We look for the biaxial strain in the (010) plane at which the density of SiGe7 (Cm) reaches 4.865 g/cm³ within 0.020 g/cm³, and answer this with Tersoff calculations in LAMMPS. Only the settings -2, -1, 0, +1 and +2 % are open to calculation.

At 0 %, the first run yields 4.999 g/cm³. The current result is too high. It is known that stretching a crystal usually lowers its density. The search accordingly steps to +2 %, where the value becomes 4.851 g/cm³.

With this value inside the tolerance, no further run is needed. The runs, interpolated, give about +1.81 % for exactly 4.865 g/cm³.